## Tuning the pressure to reach a chosen minimum direct gap in C11F7 (C2/m)

The goal is a minimum direct gap of 2.10 eV for C11F7 (C2/m), within 0.01 eV. We look for the pressure that gives it. The runs use rVV10 in the unnamed code. Nothing between the listed points is computed. The available settings are 0, 2, 4 and 8 GPa.

The search begins at 0 GPa, which gives 2.17 eV. With the extreme setting yielding an excessive value in the first run, the remaining candidates all lie on a single side. The subsequent calculation at 2 GPa returns 2.12 eV. That step went the right way, but not far enough. So we go further, to 8 GPa. It gives 2.06 eV. From a straight line through the last two runs, the target sits at roughly 4.0 GPa. Running at 4 GPa, the closest option, gives 2.10 eV. That result falls inside the tolerance. The search ends here, with four runs in total.